Calculations with r2SCAN+D3(BJ)-ATM in the unnamed plane-wave code determine the minimum direct gap of 8 crystals that contain gallium, one at a time, until one comes to 3.52 eV, within 0.10 eV. Before these calculations, all structures had been relaxed with PBEsol.

Below, each candidate is listed with its known mean atomic mass.

| candidate | mean atomic mass (u) |
|---|---|
| NaLiGa2Se4 (C222_1) | 60.66 |
| GaInN2 (Cm) | 53.14 |
| Sc3GaN4 (R-3m) | 32.58 |
| Sc2GaInO6 (R3) | 37.04 |
| AlGa3O6 (Cm) | 33.21 |
| AlGa2Sb3 (C222_1) | 88.62 |
| AlGa2In2As5 (R3m) | 77.07 |
| V2AlGaSe8 (C2) | 69.20 |

For crystals that contain gallium, earlier results link the mean atomic mass to the minimum direct gap: where the mean atomic mass is higher, the minimum direct gap is mostly smaller. The choice of candidates follows this. The search starts with NaLiGa2Se4, which gives 2.46 eV. The target lies above this value, so GaInN2, at a lower mean atomic mass of 53.14 u, is calculated next: 0.83 eV. Against expectation, GaInN2 gives a value further from the target. The mean atomic mass is not the whole story, and further candidates follow. With the value too low, the next candidate is AlGa3O6, with a lower mean atomic mass (33.21 u). It yields 3.46 eV. This crystal meets the target of 3.52 eV, so the search stops here.